A target volume per atom of 17.70 Å³ for CuS (P4_2/mmc), within 0.05 Å³, is approached by varying the biaxial strain in the (001) plane, with each run computed using PBEsol in Quantum ESPRESSO. No settings other than 0, +1, +2 and +3 % were available for the calculations.

A value of 17.37 Å³ results from the initial calculation at 0 %. Because stretching a crystal usually gives it more volume and the current value was too low, +2 % was chosen for the next run, giving 17.83 Å³.

The target is estimated at roughly +1.4 % by a straight line through the last two points. The calculation is performed at the nearest available setting, +1 %, giving 17.60 Å³. No setting meets the tolerance. The neighbouring settings +1 % and +2 % give results either side of the target of 17.70 Å³, but neither lies close enough. The nearer is +1 %, with 17.60 Å³, and a straight line between the two results reaches 17.70 Å³ at about +1.4 %.